Data on Ta3VO10 (Pm): transverse strain versus strain along [100] under uniaxial stress

The search described below seeks the strain along [100] under uniaxial stress at which Ta3VO10 (Pm) has a transverse strain of −0.19 %, within 0.04 %, with every run done with r2SCAN in VASP 6.6.1. Runs are available at -2, -1, +1 and +2 % and at no other settings, which means the setting in question can only be one of these.

The search begins at −2 %, where the result is 0.38 %.

It is known that a crystal that is stretched in one direction usually shrinks across it. With the current value too high, this pointed the search toward −1 %, and the run there gave 0.21 %.

A linear estimate from the last two results places the target near +1.4 %. The closest setting available is +1 %, where the value is −0.20 %.

Since the value is within the tolerance, the search ends at this run, having used three runs in total.

The table below lists every run described above, in the order in which it was carried out.

\begin{tabular}{lr}
\hline
strain (\%) & transverse strain (\%) \\
\hline
-2 & 0.38 \\
-1 & 0.21 \\
1 & -0.20 \\
\hline
\end{tabular}